At which biaxial strain in the (001) plane does the mean nearest-neighbour distance of HfWSbP (Imm2) reach 2.6053 Å, within 0.0030 Å? This is determined by calculations with PBE in VASP. No settings other than -2.4, -1.2, 0, +1.2 and +2.4 % were considered in the calculations.

First, a run at 0 % is performed, giving 2.5851 Å. The next run used +1.2 %, which gave 2.5988 Å. This setting was chosen on the side indicated by physics, since stretching a crystal usually moves its atoms apart and the preceding value was too low. The last step went the right way but not far enough, so +2.4 %, further on, is taken next. It gives 2.6129 Å. Between the neighbouring settings +1.2 % and +2.4 % the result passes through the target 2.6053 Å, but neither setting gives a value within the tolerance. A straight line through the two results meets the target at about +1.8 %. The closer setting is +1.2 %, with 2.5988 Å.

A complete record of the runs, arranged in the order in which they were made, is given in the table below.

| strain (%) | mean nearest-neighbour distance (Å) |
|---|---|
| 0 | 2.5851 |
| 1.2 | 2.5988 |
| 2.4 | 2.6129 |